**Selecting a crystal from the crystals of space group I-4m2 by its elastic constant C11**

To find a crystal among 12 crystals of space group I-4m2 with an elastic constant C11 of 397 GPa (within 10 GPa), candidates were calculated one after another at the SevenNet-l3i5 level using SevenNet.

The formation energy of each candidate is known from earlier calculations and is listed in the following table.

```
candidate,formation energy (eV/atom)
MgCd2Se2S,-0.833
NiPtGe,-0.289
AlCuAu2,-0.227
Zn5TeS4,-0.715
TiSi2SnO8,-2.414
Al5In2P7,-0.520
ZrSi2SnO8,-2.568
LuTaSi2O8,-2.986
Zn3Te2S,-0.549
Be4HgTe5,-0.318
Si2Sn3C,0.523
HfSi2SnO8,-2.622
```

The choice among the candidates is guided by earlier results for crystals of space group I-4m2, in which a higher formation energy mostly came with a lower elastic constant C11.

The search starts with NiPtGe, which yields an elastic constant C11 of 121 GPa.

With the result below the target, we turned to HfSi2SnO8, whose formation energy of -2.622 eV/atom is lower, and found 367 GPa.

A linear estimate from the last two results places the target near a formation energy of -2.907 eV/atom. The closest remaining candidate is LuTaSi2O8, with -2.986 eV/atom. It gives 400 GPa.

This crystal is therefore the one that was looked for, and the search ends after three runs.